Adjusting pressure to reach a chosen density in Al3As2P (P3m1)

Goal: a density of 3.37 g/cm³ (within 0.01 g/cm³) for Al3As2P (P3m1), to be reached by adjusting the pressure. All runs used PBEsol in VASP. Runs were possible only at 0, 1, 2, 3 and 4 GPa.

Started at 0 GPa. Result: 3.28 g/cm³.
The value so far was too low. Since pressure raises the density, the next run used 2 GPa, on the side this pointed to, and gave 3.36 g/cm³.
The run at 2 GPa gave 3.36 g/cm³, which met the target of 3.37 g/cm³. This took two runs.